# Screening crystals that contain zirconium by maximum zone-centre phonon frequency without LO shift

Among 13 crystals that contain zirconium, the aim was a maximum zone-centre phonon frequency without LO shift of 799.6 cm⁻¹ to within 20.0 cm⁻¹. Each candidate was calculated in turn with PET-OMat-S in UPET.

From earlier calculations, the candidates had the following values of volume per atom:

| candidate | volume per atom (Å³) |
|---|---|
| Ca2ZrVO6 (P4/mmm) | 12.929 |
| ZrTa2Si6 (C222) | 15.308 |
| Zr2Fe (I4/mcm) | 18.737 |
| Zr3Hf (Pmmm) | 23.024 |
| ZrTaV2Si8 (C222) | 14.299 |
| ZrHf3N4 (Pm-3m) | 11.767 |
| SrZrGa4Pd4 (P4mm) | 18.964 |
| Zr3TaN4 (R-3m) | 11.755 |
| Zr2HfCN2 (P3m1) | 12.300 |
| Zr5TiN6 (C2/m) | 11.773 |
| Zr5CrN6 (Pmmm) | 11.681 |
| LiZr2FeO6 (Amm2) | 14.324 |
| SrZrC4 (C2/m) | 14.219 |

The choice was guided by earlier results for crystals that contain zirconium: a larger volume per atom mostly went with a lower maximum zone-centre phonon frequency without LO shift.

The first candidate was SrZrGa4Pd4, with a maximum zone-centre phonon frequency without LO shift of 274.1 cm⁻¹. This was too low, so the next candidate had a smaller volume per atom: SrZrC4, at 14.219 Å³. It gave 1624.1 cm⁻¹. Too high: the next choice was Zr2Fe, whose volume per atom was larger at 18.737 Å³. The result was 216.7 cm⁻¹. Since the result was too low, we chose LiZr2FeO6, with a smaller volume per atom of 14.324 Å³. It gave 806.0 cm⁻¹. This crystal was the one sought, which ended the search.